This search finds the biaxial strain in the (001) plane for which the volume per atom of Si2N2O (Cmc2_1) equals 12.66 Å³ within 0.05 Å³. Calculations: PET-OMat-S, UPET. We can only run the calculations at -2.4, -1.2, 0, +1.2 and +2.4 %.

At 0 %, the first run gives 12.16 Å³. Because stretching a crystal usually gives it more volume, a result that is too low calls for a move toward +2.4 %. That run gives 12.64 Å³. The value is close enough. The search ends after two runs.